# Locating a prescribed density among crystals of two elements

We seek, among 11 crystals of two elements, one whose density is 2.17 g/cm³ within 0.30 g/cm³, calculating the density of one candidate at a time with vdW-DF-cx in SIESTA.

The mean atomic mass of each candidate is already known:

```
candidate  structure  mean atomic mass (u)
Mg7Al          P-6m2                 24.64
BaS        CsCl type                 84.70
RuMo2         I4/mmm                 97.66
YHg        CsCl type                144.75
GeO2          P6_422                 34.88
Y2O3            C2/m                 45.16
GaS        NiAs type                 50.89
HfO2        P4_2/nmc                 70.16
LaS        rock salt                 85.48
HfO2        I4_1/amd                 70.16
Ca2N            R-3m                 31.39
```

For crystals of two elements, earlier results indicate that mean atomic mass and density mostly rise together: a higher mean atomic mass usually means a higher density. The next candidate is picked on this basis.

Starting with GaS, the density comes out as 4.58 g/cm³. Too high, so a crystal with a lower mean atomic mass is next: Mg7Al, with mean atomic mass 24.64 u. It gives 1.86 g/cm³. Estimate (straight line, last two results): mean atomic mass of 27.63 u. Remaining candidate closest to it: Ca2N, 31.39 u. Result: 2.26 g/cm³. The target is 2.17 g/cm³, and this crystal meets it. Total: three runs.